### Identifying a crystal with a prescribed longitudinal speed of sound among crystals of two elements

Calculations with MACE-MPA-0 in MACE 0.3.16 are used to find, among 12 crystals of two elements, a crystal with a longitudinal speed of sound of 2.8 km/s, within 0.2 km/s. The candidates are treated one at a time.

The following table lists the known mean atomic mass of each candidate.

<table>
<tr><th>candidate</th><th>mean atomic mass (u)</th></tr>
<tr><td>V2O3 (R-3c)</td><td>30</td></tr>
<tr><td>SrO (P6_3/mmc)</td><td>52</td></tr>
<tr><td>NbMo3 (R-3m)</td><td>95</td></tr>
<tr><td>LiPb (CsCl type)</td><td>107</td></tr>
<tr><td>TiMo (Cmmm)</td><td>72</td></tr>
<tr><td>W2N (P-31m)</td><td>127</td></tr>
<tr><td>NbO2 (rutile)</td><td>42</td></tr>
<tr><td>NbC (rock salt)</td><td>52</td></tr>
<tr><td>SnSe (rock salt)</td><td>99</td></tr>
<tr><td>Ni3Au (Imm2)</td><td>93</td></tr>
<tr><td>Co2Ir (P3m1)</td><td>103</td></tr>
<tr><td>SiGe (wurtzite)</td><td>50</td></tr>
</table>

For crystals of two elements, previous results suggest that the mean atomic mass and the longitudinal speed of sound tend to move in opposite directions: those with a higher mean atomic mass mostly have a lower longitudinal speed of sound. This serves as a guide in the present search.

Starting with TiMo, the calculated longitudinal speed of sound is 5.8 km/s.

This value is too high, so a crystal with a higher mean atomic mass is considered next: LiPb, whose mean atomic mass is 107 u. It gives 2.5 km/s.

A straight line through the last two results places the target at a mean atomic mass of about 104 u. Of the remaining candidates, Co2Ir comes nearest, with 103 u, and it gives 5.6 km/s.

The search ends here without success. On the basis of the results so far and the rule that directed the search, the wanted crystal would have a mean atomic mass between 103 u and 107 u. Among the candidates not yet tried, none lies in this interval. The closest value reached was LiPb's, 2.5 km/s.